## Finding the strain along [100] under uniaxial stress that gives WMoN2 (Pmm2) the wanted transverse strain

At which strain along [100] under uniaxial stress does the transverse strain of WMoN2 (Pmm2) reach 0.353 %, within 0.040 %? I answer this question with r2SCAN calculations in GPAW. For this question, I am limited to -1.5, -0.75, +0.75 and +1.5 %.

I begin at +0.75 %, which gives −0.178 %. My result is too low at this point. Since a crystal that is stretched in one direction usually shrinks across it, the next setting should be −0.75 %. It gives 0.174 %. A linear estimate based on the last two runs gives about −1.51 %. Since −1.5 % is the nearest setting available, I run it and find 0.348 %. This result lies within the tolerance of the target value, so no further run is needed.